Calculations with PBE in GPAW are used to find the biaxial strain in the (0001) plane at which the mean nearest-neighbour distance of AlInAs2 (R3m) comes to 2.505 Å, within 0.002 Å. The choice is limited to -2.4, -1.2, 0, +1.2 and +2.4 %, since these are the only settings at which runs can be made.

The result of the first run, at 0 %, is 2.527 Å.

It is known that stretching a crystal usually moves its atoms apart. As the value obtained so far is too high, the search moves to -2.4 %, and the result there is 2.506 Å.

With 2.506 Å at -2.4 %, the target is reached. In total, two runs were made.